Finding the strain along [0001] under uniaxial stress that gives Cs2PtC2 (P-3m1) a set effective electron mass

The task: find the strain along [0001] under uniaxial stress that gives Cs2PtC2 (P-3m1) an effective electron mass of 0.373 mₑ, within 0.005 mₑ. We calculate with PBEsol in SIESTA. We can run the calculation only at 0, +1.5, +3 and +4.5 %.

At +4.5 % the calculation gives 0.412 mₑ.

The first run used a setting at one end of the range and gave a value that is too high. Only settings on one side remain. The next run therefore uses +3 %, which gives 0.376 mₑ.

That is close enough to 0.373 mₑ, and we stop here after two runs.